**A hunt through crystals of space group C2/c for a given band gap**

Candidate by candidate, vdW-DF-cx calculations in SIESTA test 12 crystals of space group C2/c for a band gap within 0.2 eV of 10.8 eV.

Earlier work has calculated the mean nearest-neighbour distance for all candidates. The table lists them.

| candidate | mean nearest-neighbour distance (Å) |
|---|---|
| TiIrBr6 | 2.5068 |
| MnIrBr6 | 2.4792 |
| ZrMo2O8 | 1.8420 |
| Li2TiO3 | 1.9951 |
| CF4 | 1.3521 |
| ZrTa2C3 | 2.2373 |
| Mn2CrO4 | 1.9440 |
| Ta2O5 | 1.9013 |
| NaSi | 2.6882 |
| SnF4 | 2.0584 |
| HfTaMoC3 | 2.2118 |
| Li2ZrO3 | 2.1050 |

Earlier data on crystals of space group C2/c suggest that the mean nearest-neighbour distance and the band gap move apart: a larger mean nearest-neighbour distance mostly comes with a smaller band gap. The choice of candidates follows this.

First up is Mn2CrO4, yielding 0.3 eV. That is too low, so we pick a crystal with a smaller mean nearest-neighbour distance: CF4, with 1.3521 Å. It gives 10.7 eV. This is the crystal the search is after, found after two runs.